## Strain along [100] under uniaxial stress as a route to a target density in ZrAl2Sn (Pmm2)

Calculations with PBE in VASP are used to find at which strain along [100] under uniaxial stress the density of ZrAl2Sn (Pmm2) comes to 5.48 g/cm³, within 0.01 g/cm³. Runs could be performed at -2, -1, 0, +1 and +2 % and at no other settings.

Starting at 0 %, the value obtained is 5.42 g/cm³. The value so far was too low. Since stretching a crystal usually lowers its density, the next run moved to -2 %, which gave 5.48 g/cm³. Since this is within the tolerance of the target value, the search was complete after two runs.